On the pressure required for a given mean nearest-neighbour distance of V (bcc)

The question considered here is which pressure gives V (bcc) a mean nearest-neighbour distance of 2.481 Å, to within 0.003 Å. It is answered with LDA calculations carried out in VASP 6.6.1. The set of settings at which calculations were possible is limited to 0, 4, 8, 12 and 16 GPa.

Calculated at 0 GPa, the value is 2.539 Å. At this stage the result is too high. It is known that pressure usually brings the atoms closer together, and the search therefore moves to 8 GPa. This setting gives 2.508 Å. A straight line through the preceding two runs meets the target at approximately 15.0 GPa. Since 16 GPa is the nearest setting available, the calculation is made there, giving 2.482 Å. This value meets the target of 2.481 Å within the tolerance, so no further runs are required.

For reference, the table below lists every run discussed so far, arranged in the order of execution.

```json
[
  {"pressure (GPa)": 0, "mean nearest-neighbour distance (Å)": 2.539},
  {"pressure (GPa)": 8, "mean nearest-neighbour distance (Å)": 2.508},
  {"pressure (GPa)": 16, "mean nearest-neighbour distance (Å)": 2.482}
]
```